**Matching a required transverse speed of sound within crystals of space group Immm**

Goal: pick, from 15 crystals of space group Immm, a crystal with a transverse speed of sound of 3.8 km/s within 0.1 km/s. The transverse speed of sound comes from PET-OMAD-S runs in UPET 0.3.1, one candidate at a time.

For each candidate, the mean nearest-neighbour distance is known from earlier calculations and appears in the following table.

\begin{tabular}{lr}
\hline
candidate & mean nearest-neighbour distance (Å) \\
\hline
Li9BiSb2 & 2.8166 \\
ZrTa2C3 & 2.2294 \\
Al8RuOs3 & 2.5928 \\
Ca2MgPd2 & 2.8125 \\
Ti3CN2 & 2.1051 \\
TiTa2C3 & 2.1855 \\
Cu2Pt & 2.5778 \\
La3SeS2 & 2.9026 \\
HfTa6C7 & 2.2209 \\
CoW2B2 & 2.0990 \\
Ta2SiGe & 2.5771 \\
InTe & 2.8877 \\
HfTa2C3 & 2.2300 \\
Hf2TaC3 & 2.2553 \\
YSc2N3 & 2.2539 \\
\hline
\end{tabular}

Earlier results show a trend within crystals of space group Immm. A larger mean nearest-neighbour distance mostly comes with a lower transverse speed of sound, which points to the next candidate.

Starting with La3SeS2, we obtain 1.9 km/s. Too low. The next choice is Ta2SiGe, with a smaller mean nearest-neighbour distance of 2.5771 Å, and it returns 2.3 km/s. The value undershoots, so we select HfTa6C7, whose mean nearest-neighbour distance of 2.2209 Å is smaller. This gives 3.3 km/s. To raise the value, we pick a crystal with a smaller mean nearest-neighbour distance, CoW2B2 at 2.0990 Å. It gives 3.7 km/s. CoW2B2 returns 3.7 km/s and meets the target, which closes the search after four runs.